This search looks for the pressure that brings the lattice parameter a of Li5Cl2F3 (R-3m) to 3.14 Å, to within 0.01 Å, using PBEsol in VASP 6.6.1. Runs are available at 0, 1.5, 3 and 6 GPa and at no other settings.

Starting at 6 GPa, the calculation returns 3.10 Å. So far the result is too low. Physics offers a guide here: pressure usually shortens the lattice parameters. Following that hint, the next run uses 3 GPa and yields 3.14 Å. This result is close enough to the target of 3.14 Å, and the search stops.